Problem: determine the thickness of a film with (11-20) faces that gives ZnCd3Se2S2 (R3m) a mean nearest-neighbour distance of 2.457 Å ± 0.002 Å. Method: PET-OMat-S, as run in UPET 0.3.1. For this question, the available settings are 4.1, 6.2, 8.2 and 10.3 Å only.

The search starts at 10.3 Å. The result there is 2.500 Å.

An extreme setting was used first, and the value it produced is above the target. Because no setting lies further out, the search proceeds inward to 6.2 Å, which gives 2.487 Å.

The value moved toward the target without reaching it, so we continue to 4.1 Å. The result is 2.456 Å.

This meets the target of 2.457 Å within the tolerance. The search is complete.